## The share of Ge replaced by Si at which GeSn (I-4m2) attains a prescribed lattice parameter a

The lattice parameter a of GeSn (I-4m2) is to be brought to 4.25 Å, within 0.01 Å, by choosing the share of Ge replaced by Si. Calculations use PBEsol in VASP 6.6.1. Only the settings 0, 33.3, 66.7 and 100 % are available for calculation.

The search starts at 100 %, which gives 4.21 Å. A value that is too low at the end of the range leaves only one direction open. This was the case for the first run. The next run used 33.3 %. The calculation gave 4.28 Å. Drawing a straight line through the last two runs gives about 62 %. At 66.7 %, the nearest available setting, the result is 4.25 Å. This result matches the target of 4.25 Å within the tolerance. The search ends here, after three runs.